The aim is to find, among 14 crystals that contain indium, one with a minimum direct gap of 3.48 eV, to within 0.08 eV. Candidates are calculated one after another with LDA, using FLEUR. The crystal structures were relaxed beforehand with PBE, a different method from the one used for these values.

For every candidate the mean atomic mass is known in advance. It is given in the table below.

| candidate | structure | mean atomic mass (u) |
|---|---|---|
| InTlTe2 | I4/mcm | 144 |
| ScInN2 | R-3m | 47 |
| InAu7O4 | C2/m | 130 |
| YIn2N3 | P-3m1 | 60 |
| Sc5In2N7 | R-3m | 39 |
| Sc3InO6 | Cm | 35 |
| YInN2 | P4/nmm | 58 |
| GaInCu2S4 | I-4 | 55 |
| Sc3InN4 | Pm-3m | 38 |
| AlIn3P4 | P-43m | 62 |
| YSc2Al2InN6 | C2 | 36 |
| Y3Sc2InN6 | P3m1 | 46 |
| Al2InP3 | Imm2 | 44 |
| InP | wurtzite | 73 |

Earlier results for crystals that contain indium show that those with a higher mean atomic mass mostly have a smaller minimum direct gap. This guides the choice of the next candidate.

Candidate 1 is Al2InP3. The calculation gives 1.56 eV. Too low, so a lower mean atomic mass is wanted next. Sc3InO6, with 35 u, gives 3.43 eV. This crystal is the one that was looked for, so the search stops here.